Using PBE in VASP, we calculate the density of states near the Fermi level of 12 films that contain tungsten one by one until a value of 0.898 states/eV per atom, within 0.020 states/eV per atom, is found. The mean nearest-neighbour distance of each candidate is known from earlier calculations and is listed in the following table.

| candidate | crystal structure | film | mean nearest-neighbour distance (Å) |
|---|---|---|---|
| Nb2WMo2(100) | – | 13 Å, W at the surface | 2.6559 |
| Nb3W3Se2O10(010) | – | 11 Å, Se at the surface | 2.0578 |
| IrW(001) | Pmma | 19.4 Å | 2.7276 |
| W4Mo(110) | C2/m | 12.7 Å | 2.6603 |
| PdWSi(010) | Pnma | 5.5 Å | 2.4315 |
| Rh3W(0001) | P6_3/mmc | 4.4 Å | 2.5245 |
| VWN2(100) | Imm2 | 8.5 Å | 2.0621 |
| MgW(100) | – | 12 Å, Mg at the surface | 2.7020 |
| Ta2WSi6(001) | C222 | 19.7 Å | 2.5551 |
| Ta3WO8(010) | Cmmm | 3.5 Å | 1.9768 |
| CoWP(010) | Pnma | 3.8 Å | 2.2994 |
| GaW4S8(001) | F-43m | 14.7 Å | 2.3382 |

Earlier results for films that contain tungsten show a tendency for the density of states near the Fermi level to be higher when the mean nearest-neighbour distance is larger. This is used to guide the selection.

1. The search begins with Rh3W(0001). Its density of states near the Fermi level is 1.384 states/eV per atom.
2. With the result above the target, we continue with VWN2(100), whose mean nearest-neighbour distance is smaller at 2.0621 Å. It gives 0.443 states/eV per atom.
3. A linear estimate from the last two results places the target near a mean nearest-neighbour distance of 2.2857 Å. The closest remaining candidate is CoWP(010) (2.2994 Å), which yields 1.040 states/eV per atom.

For the wanted crystal, the guiding rule and the computed results point to a mean nearest-neighbour distance in the range from 2.0621 Å to 2.2994 Å. None of the candidates not yet tried lies within that range, and so the search stops after the three runs. The nearest value we obtained was 1.040 states/eV per atom, for CoWP(010).